### Finding a crystal with the wanted maximum zone-centre phonon frequency without LO shift among crystals of three elements

This page follows a search among 12 crystals of three elements for a maximum zone-centre phonon frequency without LO shift of 181.22 cm⁻¹, within 20.00 cm⁻¹. Each candidate gets its own PET-OMat-S calculation in UPET 0.3.1.

The table lists the mean atomic mass of each candidate, which is already known.

```
candidate,structure,mean atomic mass (u)
K2PtBr4,P4/mmm,85
Mn4GeTe5,R-3m,93
RuMoGe2,P2_1,86
Zr2MnAl,Heusler,66
Al3Rh2Ir,C2/m,80
MgZn4Se5,R3m,68
NiRuSi,P-62m,63
ScAuO2,R-3m,68
MnAu2Sn,Heusler,142
Rb2WO4,spinel,60
SrScGa8,C2/m,69
AlCu2W,P4/mmm,84
```

We choose candidates using a trend from earlier results for crystals of three elements: where the mean atomic mass is higher, the maximum zone-centre phonon frequency without LO shift is mostly lower. We start with Rb2WO4, which gives 868.08 cm⁻¹. This is too high, so we move to a crystal with a higher mean atomic mass: MnAu2Sn, with 142 u. It gives 121.14 cm⁻¹. This is too low, so we move to a crystal with a lower mean atomic mass: Mn4GeTe5, with 93 u. It gives 171.11 cm⁻¹. The search therefore ends with this crystal as the one we are looking for.